A target formation energy among crystals with the cubic perovskite structure

The question is which of 8 crystals with the cubic perovskite structure reaches a formation energy of −2.55 eV/atom, to within 0.05 eV/atom. Each candidate is calculated in turn using r2SCAN in VASP.

Earlier calculations give the following values of mean nearest-neighbour distance for the candidates.

```
candidate	mean nearest-neighbour distance (Å)
SrSnO3	2.2001
CsPbBr3	3.2037
RbCdBr3	2.9826
KPbCl3	3.0570
CsCdBr3	3.0025
CsCaBr3	3.0928
GdGaO3	2.0672
KZnF3	2.1929
```

For crystals with the cubic perovskite structure, earlier results show that a larger mean nearest-neighbour distance mostly goes with a higher formation energy, and the choice of candidates followed this trend.

The first calculation, for KZnF3, gives −2.85 eV/atom. Because this is too low, we move to a larger mean nearest-neighbour distance and calculate SrSnO3, whose mean nearest-neighbour distance is 2.2001 Å. This gives −2.52 eV/atom. The result matches the target of −2.55 eV/atom within the tolerance, so this crystal is the one sought.